Adjustment of the biaxial strain in the (001) plane for a chosen density of Te (Pm-3m)

The question here is at which biaxial strain in the (001) plane the density of Te (Pm-3m) reaches 6.585 g/cm³, within 0.010 g/cm³. I answered it with PBE calculations in Quantum ESPRESSO 7.5. Only a fixed set of settings could be run, namely -3.6, -2.4, -1.2 and 0 %.

The starting point was 0 %, where the value came out as 6.472 g/cm³. It is known that stretching a crystal usually lowers its density. Because the current value was too low, this pointed to -1.2 % as the next setting, and the run there gave 6.589 g/cm³. The result meets the target of 6.585 g/cm³ within the tolerance, which ended the search after two runs. Between the runs, the value of 6.585 g/cm³ would be met exactly at roughly -1.16 %.